At what share of Al replaced by Ga does Al4SbAs3 (P-43m) have a Debye temperature of 371.6 K, within 2.0 K? Calculations with r2SCAN in GPAW 26.7.0 answer this. Runs exist for 0, 25, 50, 75 and 100 % only.

The first run, at 100 %, gives 324.4 K. Too low a value at the very first setting, which lies at one end of the range, leaves settings on one side only. Of these, 75 % is tried next and gives 333.9 K. The last step went the right way but not far enough, so the next run goes further, to 50 %. It gives 344.7 K. Moving further in the same direction, to 25 %, gives 357.3 K. The direction was right but the step too small. At 0 %, further on, the result is 372.0 K. That result meets the target of 371.6 K within the tolerance, so no further runs are needed. Interpolation between the runs places an exact 371.6 K at roughly 0.7 %.